Determination of the biaxial strain in the (0001) plane that yields a target volume per atom in SiC3 (R3m)

This section determines the biaxial strain in the (0001) plane at which the volume per atom of SiC3 (R3m) equals 8.17 Å³ to within 0.02 Å³, using PBEsol calculations in VASP 6.6.1. The set of settings at which runs are possible is limited to -0.75, 0, +0.75 and +1.5 %.

Starting at 0 %, the calculation returns 8.06 Å³.

The current value is too low. It is known that stretching a crystal usually gives it more volume. The search therefore moves to +0.75 %, which yields 8.16 Å³.

The result is within the tolerance, so the search is complete after two runs.